## Selecting among crystals that contain nickel a crystal with a chosen Young's modulus

Here we search 12 crystals that contain nickel for one with a Young's modulus of 141.0 GPa, accepting a deviation of 7.0 GPa. The calculations, made one candidate at a time, use MACE-MPA-0 in MACE.

Earlier calculations have already given the volume per atom of every candidate. These values are collected in the following table.

```
candidate          volume per atom (Å³)
ScNi6AsP3 (P-6m2)                  12.4
Ni8Si7Ge (R3)                      11.4
CoNiMoSi6 (Imm2)                   13.7
Fe3Ni4Ir2 (Fmm2)                   12.2
Co2NiPdGe4 (Pm)                    14.1
NiIrRu2 (P3m1)                     13.4
Ni2AgSn (Heusler)                  14.7
NiPdSiGe (P2_1)                    14.3
NiCu4AgSn2 (Pm)                    14.9
HfVNi6 (P-6m2)                     12.1
NbNi3 (P6_3/mmc)                   12.4
Ni3PtGe4 (R3)                      13.9
```

Among crystals that contain nickel, a larger volume per atom has mostly gone together with a lower Young's modulus in earlier results. This helps us decide which candidate to try next.

A first calculation is made for Fe3Ni4Ir2. The result is 246.1 GPa.

The result exceeds the target. Following the rule of thumb, we move to a larger volume per atom and calculate CoNiMoSi6, whose volume per atom is 13.7 Å³. The result is 184.9 GPa.

A straight line through the last two results places the target at a volume per atom of about 14.8 Å³. Of the remaining candidates, NiCu4AgSn2 comes nearest, with 14.9 Å³, and it gives 88.9 GPa.

A linear estimate from the last two results suggests a volume per atom of roughly 14.2 Å³. Among those left, Co2NiPdGe4 is the nearest, at 14.1 Å³. Its result is 153.3 GPa.

If we draw a straight line through the last two results, we expect the target near a volume per atom of 14.3 Å³. The closest remaining crystal is NiPdSiGe (14.3 Å³), which yields 141.5 GPa.

The result for NiPdSiGe, 141.5 GPa, is close enough to the target of 141.0 GPa. In total, five runs were needed.